Here we have 12 crystals of the NiAs type, and we want the one whose net spin moment per atom is 0.966 μB, within 0.100 μB. We'll compute net spin moment per atom candidate by candidate with r2SCAN in VASP 6.6.1. For the structures, we started from ones relaxed with PBEsol.

The table below collects the density of states near the Fermi level of the candidates, as found in earlier calculations.

```
candidate  DOS within 0.2 eV of the Fermi level (states/eV per atom)
CoCu                                                           0.532
GdN                                                            0.026
CrAs                                                           0.489
CrSb                                                           0.398
MnN                                                            0.516
CrSe                                                           0.460
MnAs                                                           0.460
MnSi                                                           0.581
CrTe                                                           0.412
MnBi                                                           0.389
MnP                                                            0.536
GdAs                                                           0.094
```

Looking at earlier results for crystals of the NiAs type, we see that a higher density of states near the Fermi level usually comes with a smaller net spin moment per atom. That tells us where to look. We begin with MnN and get a net spin moment per atom of 1.324 μB. The value being too high, the search turns to MnSi, which has a higher density of states near the Fermi level (0.581 states/eV per atom). Its calculated value is 1.015 μB. This one meets the target of 0.966 μB within the tolerance, which makes it the crystal we were after.